Which of 8 germanium-doped crystals that contain carbon has a gap between filled and empty levels of 0.463 eV, within 0.100 eV? To find out, the gap between filled and empty levels was calculated for one candidate after another with r2SCAN in VASP. The table below lists the change in volume per atom of each candidate, taken from earlier calculations.

| candidate | crystal structure | defect | change in volume (%) |
|---|---|---|---|
| Si5SnC6 | P31m | Ge-doped, cell of 36 atoms | 0.77 |
| SiC | P6_3mc | Ge-doped, cell of 32 atoms | 0.93 |
| Ag2CO3 | P2_1/m | Ge-doped, cell of 36 atoms | 2.81 |
| Al4C3 | R-3m | Ge-doped, cell of 28 atoms | 1.10 |
| LiBC | P6_3/mmc | Ge-doped, cell of 54 atoms | 3.51 |
| Sc4C3 | I-43d | Ge-doped, cell of 28 atoms | 5.33 |
| Si4SnC5 | Cm | Ge-doped, cell of 30 atoms | 0.99 |
| SiC2N4 | Pn-3m | Ge-doped, cell of 56 atoms | −2.99 |

Among germanium-doped crystals that contain carbon, previous results show that the gap between filled and empty levels is mostly smaller where the change in volume per atom is larger, so the choice was guided by the change in volume per atom.

The calculation for Ge-doped Si4SnC5, the first candidate, gives 1.413 eV. As this is too high, a crystal with a larger change in volume per atom was needed, and Ge-doped Ag2CO3, at 2.81 %, gives 0.560 eV. This lies close enough to the target of 0.463 eV, so the search ended with this crystal after two runs.